Task: find the strain along [110] under uniaxial stress that gives VAl3 (I4/mmm) a density of 3.725 g/cm³, within 0.006 g/cm³. The answer comes from PET-OMAD-S calculations done in UPET 0.3.1. Only 0, +1.5, +3 and +4.5 % are possible as settings for the runs.

The search starts at 0 %. The result is 3.804 g/cm³. So far the result is too high. It is known that stretching a crystal usually lowers its density. This points to +1.5 % as the next setting, which gives 3.761 g/cm³. By a linear estimate from the last two runs, the target lies at about +2.8 %. The next run uses the nearest setting, +3 %, and gives 3.722 g/cm³. That meets the target within the tolerance, so the search finishes with three runs.

The table below lists every run described above, in the order in which it was made.

| strain (%) | density (g/cm³) |
|---|---|
| 0 | 3.804 |
| 1.5 | 3.761 |
| 3 | 3.722 |